I searched for the biaxial strain in the (100) plane at which the maximum zone-centre phonon frequency without LO shift of TiSe2O6 (P2_1/c) comes to 865.4 cm⁻¹, with a tolerance of 0.6 cm⁻¹, running PBE in the unnamed plane-wave code. The only settings I can do runs at are -3, -1.5, 0, +1.5 and +3 %.

First I tried −3 %. That gives 874.1 cm⁻¹. With the first run placed at one end of the range of settings and its result too high, all remaining candidates lie on a single side. Among them, 0 % comes next, and it gives 865.4 cm⁻¹. Since this is within the tolerance, I ended the search here.